# Search over strain along [0001] under uniaxial stress for a chosen density of RbLuSe2 (R-3m)

Target: a density of 5.68 g/cm³ for RbLuSe2 (R-3m), within 0.01 g/cm³. Setting varied: strain along [0001] under uniaxial stress. Each run is calculated with PBE in GPAW. The workflow accepts -3, -1.5, 0, +1.5 and +3 % as settings and no others.

A first calculation at 0 % gives 5.78 g/cm³. It is known that stretching a crystal usually lowers its density. As the value so far is too high, +1.5 % is the appropriate next setting. It yields 5.73 g/cm³. From the last two runs, a linear estimate places the target at about +3.0 %. At +3 %, the nearest setting available, the result is 5.68 g/cm³. This value is close enough to the target, and the search stops here.